The question here is the biaxial strain in the (001) plane at which YSc2In2N5 (Immm) attains a mean nearest-neighbour distance of 2.3006 Å, within 0.0010 Å, and it is answered by calculations with PBE in the unnamed plane-wave code. Runs could be performed at -0.8, 0, +0.8 and +1.6 % and at no other settings.

The first run, at +1.6 %, gives 2.3089 Å.
The value so far was too high. Since stretching a crystal usually moves its atoms apart, the next run moved to 0 %, which gave 2.2921 Å.
A straight line through the last two runs reaches the target at about +0.81 %. The nearest available setting is +0.8 %, which gives 2.3005 Å.
The result falls within the tolerance, which concluded the search.